**A target ionisation energy among films with (111) faces**

Among 10 films with (111) faces, we look for one with an ionisation energy of 4.202 eV, to within 0.200 eV. Each candidate is calculated in turn, with r2SCAN in GPAW 26.7.0.

The table lists the band gap of each candidate, as known from earlier calculations.

```
candidate      crystal structure                    film  band gap (eV)
Cs2TeI6(111)               Fm-3m                   6.7 Å            2.0
CaCl2(111)              fluorite                  11.5 Å            5.7
Mg3P2(111)                 Pn-3m                   3.5 Å            1.7
Si(111)                  diamond         9.4 Å, H-capped            1.3
Ca3Cl2F4(111)                  –  9 Å, Cl at the surface            6.1
Rb2S(111)           antifluorite                   4.5 Å            2.1
Mg2Si(111)          antifluorite                  14.6 Å            0.7
BaCl2(111)              fluorite                  12.5 Å            6.1
Ca2Si(111)          antifluorite                  16.6 Å            0.8
Cs2SnI6(111)               Fm-3m                  20.0 Å            0.6
```

We can use a trend from earlier results. For films with (111) faces, the ionisation energy is mostly higher where the band gap is larger. Starting with Mg2Si(111), we get 3.340 eV. Since the result is below the target, we pick Mg3P2(111), with a larger band gap of 1.7 eV. Result: 4.341 eV. That matches 4.202 eV within the tolerance, so this crystal is our answer.